This search seeks the biaxial strain in the (100) plane for which TiPdSi2 (P2_1/m) has a volume per atom of 15.392 Å³, with a tolerance of 0.020 Å³. Each run is a PBE calculation performed in VASP 6.6.1. Calculations are available only at the following settings: -1.6, -0.8, 0, +0.8 and +1.6 %.

The search begins at 0 %, where the result is 15.165 Å³. So far the value is too low. It is known that stretching a crystal usually gives it more volume. The search therefore moves to +0.8 %, and the result is 15.279 Å³. According to a linear estimate based on the last two runs, the target should be met at about +1.59 %. At +1.6 %, the nearest setting that can be used, the result is 15.397 Å³. This is within the tolerance around the target, and no further runs are needed. The search required three runs in total.